The formation energy of 12 crystals that contain nickel is to be calculated with PBEsol in VASP, one candidate at a time, until one meets -0.331 eV/atom within 0.020 eV/atom. For each candidate, the mean atomic mass is already available, as shown in the following table.

| candidate | mean atomic mass (u) |
|---|---|
| Nb2Co3Ni (P6_3/mmc) | 70.22 |
| Al4Ni (I4/m) | 33.32 |
| In4NiPd (P4/mmm) | 104.07 |
| TaGa2Ni (I4/mmm) | 94.77 |
| Al3NiRh2 (P4/mmm) | 57.58 |
| FeNiHgPb (P4mm) | 130.58 |
| NbNi3 (Pmmn) | 67.25 |
| FeNiB2 (Imma) | 34.04 |
| Al2Ni2Cu3Pt3 (Pm) | 94.72 |
| TaAl2Ni (I-4m2) | 73.40 |
| Al3Ni2Cu (Cmmm) | 43.65 |
| Ni7RuSi8 (Cm) | 46.04 |

Earlier results for crystals that contain nickel show that those with a higher mean atomic mass mostly have a higher formation energy, and this guided the choice of candidates. The first candidate is Nb2Co3Ni, whose formation energy comes out as -0.201 eV/atom. To bring the result down, we choose a crystal with a lower mean atomic mass, NbNi3 at 67.25 u, which gives -0.333 eV/atom. This is the crystal that was sought, and the search ends here.